Out of 8 crystals that contain antimony, we wanted the one whose basal-plane phonon-limited resistivity at 300 K is 14.30 μΩ cm, give or take 0.60 μΩ cm. Each candidate was calculated in turn with r2SCAN, using the unnamed code. The table below lists the Drude plasma energy for each candidate, as known from earlier calculations.

```
candidate  structure  Drude plasma energy (eV)
Mo2SbP         P-6m2                       4.9
PdSb       NiAs type                       6.8
ScHfSb        P4/nmm                       3.4
TaSiSb        P4/nmm                       2.5
Zr2GaSb3       P-4m2                       3.9
Al2SbP          R-3m                       6.4
Sc3Sb2S        P-3m1                       3.2
Y3Sb2S         P-3m1                       3.4
```

A helpful pattern from earlier work on crystals that contain antimony is that those with a higher Drude plasma energy mostly have a lower basal-plane phonon-limited resistivity at 300 K. We can use that to decide which candidate to try.

I started with ScHfSb, which gives 34.12 μΩ cm. Too high, so the next choice is a crystal whose Drude plasma energy is higher. That is PdSb, at 6.8 eV, and it comes out at 14.08 μΩ cm. At 14.08 μΩ cm, the result for PdSb is within the tolerance, and the search stops after two runs.